A target in-plane Young's modulus among single layers

One at a time, 12 single layers are calculated with PET-MAD-S 1.6+D3(BJ) in UPET until one shows an in-plane Young's modulus of 66.7 N/m, within 2.0 N/m.

Listed below is the mean nearest-neighbour distance of each candidate, taken from earlier calculations.

```
candidate  mean nearest-neighbour distance (Å)
BSb                                     2.1382
BiClO                                   2.5586
ZnGa2Se4                                2.4036
ScBiTeSe2                               2.8388
GeSeS                                   2.4671
Sn4SeS7                                 2.5792
SnS2                                    2.5722
ZnGa2S4                                 2.2718
YClO                                    2.4896
HfSeS                                   2.5840
WMoTe4                                  2.7177
ZnGa2O4                                 1.8556
```

For single layers, earlier results indicate that the in-plane Young's modulus is mostly lower where the mean nearest-neighbour distance is larger. The search uses this as a guide.

To begin with, HfSeS is calculated and yields 69.9 N/m. With the result above the target, WMoTe4 is chosen for its larger mean nearest-neighbour distance of 2.7177 Å. It gives 72.5 N/m. Contrary to the rule of thumb, WMoTe4 moved the result away from the target. The mean nearest-neighbour distance therefore does not decide everything, and the search continues. With the result above the target, ScBiTeSe2 is chosen for its larger mean nearest-neighbour distance of 2.8388 Å. It gives 65.6 N/m. Since this is within the tolerance of the target value, this crystal is the one that was looked for, found after three runs.